Searching crystals of three elements for a target shear modulus

The search is among 13 crystals of three elements. The target is a shear modulus of 119.5 GPa, within 4.0 GPa. Calculations are made singly, with PET-MAD-S 1.6 in UPET 0.3.1. For each candidate, volume per atom has already been calculated. The results are given in the table.

| candidate | structure | volume per atom (Å³) |
|---|---|---|
| Au4BrN | I-4m2 | 19.06 |
| Ga5SbAs6 | P31m | 24.73 |
| TaNb3Ru4 | Cmmm | 15.85 |
| BaCa7Pb16 | Pm | 31.67 |
| CsRbH2 | R-3m | 29.29 |
| WMo2O9 | Cmmm | 14.89 |
| HfPbO3 | cubic perovskite | 14.08 |
| Zr3Te2S | R32 | 22.23 |
| TaNb6C7 | R-3m | 11.33 |
| NaMoO3 | cubic perovskite | 11.54 |
| LiBiCl6 | R-3 | 25.36 |
| Al5In3Sb8 | P3m1 | 31.47 |
| Ti4CN2 | I-4m2 | 10.99 |

It has been found for crystals of three elements that, where the volume per atom is larger, the shear modulus is mostly lower. This guides the search.

First, Ti4CN2 is calculated. The result is 142.5 GPa. The result is too high. A larger volume per atom is therefore sought. WMo2O9 is chosen (14.89 Å³), and it gives 108.6 GPa. From a straight line through the last two results, about 13.64 Å³ is expected for the volume per atom. HfPbO3 is nearest among those left, with 14.08 Å³. It gives 87.6 GPa. For HfPbO3, the value moved the wrong way. The volume per atom is therefore not the only factor. The search goes on. To bring the value up, we take TaNb6C7, a crystal with a smaller volume per atom of 11.33 Å³. The result is 118.0 GPa. A value of 118.0 GPa is found for TaNb6C7. This meets 119.5 GPa. All together, four runs were needed.